Which of 12 crystals that contain magnesium has an elastic constant C13 of 80.5 GPa, within 2.0 GPa? Candidates are calculated one at a time with MACE-MPA-0+D3(BJ) in MACE 0.3.16.

Previous calculations give these volumes per atom for the candidates.

```
candidate     structure  volume per atom (Å³)
CaMgPCl             R3m                  22.5
MgGeN2              R3m                  12.2
MgZnCd2Se4         P3m1                  26.6
MgHgS2             P3m1                  24.2
MgZn4O5             R3m                  12.1
Mg2AsCl            P3m1                  22.7
Mg2Hg4Te3Se3       P3m1                  31.5
Mg3Zn2Se5        I4/mmm                  19.3
Mg2AlAgSe4        I-42m                  25.1
Mg2SiSnO6            R3                  10.1
Mg2TiGeO6            R3                  10.1
MgCu2GeTe4          I-4                  28.1
```

Among crystals that contain magnesium, a larger volume per atom has mostly gone with a lower elastic constant C13 in earlier results, so the choice is made with that in mind. First candidate: MgZnCd2Se4, with an elastic constant C13 of 32.2 GPa. With the value too low, Mg2TiGeO6 comes next for its smaller volume per atom of 10.1 Å³, and it gives 81.8 GPa. That meets the target: Mg2TiGeO6 comes out at 81.8 GPa. Total: two runs.